## Adjusting biaxial strain in the (001) plane to reach a chosen density in BaZrSb6 (C2/m)

The task was to determine at which biaxial strain in the (001) plane BaZrSb6 (C2/m) has a density of 6.33 g/cm³ to within 0.02 g/cm³. I answered it with PET-MAD-S 1.6 runs in UPET. My runs are restricted to a fixed set of settings, namely -2.4, -1.2, 0, +1.2 and +2.4 %.

I began with a run at 0 %, which gave 6.24 g/cm³.

So far the result is too low. It is known that stretching a crystal usually lowers its density. On that basis I continued with -2.4 %, which gave 6.40 g/cm³.

A straight line through the last two runs reaches the target at about -1.3 %. The nearest available setting is -1.2 %, which gave 6.32 g/cm³.

The result lies within the tolerance of the target, so no further runs are needed.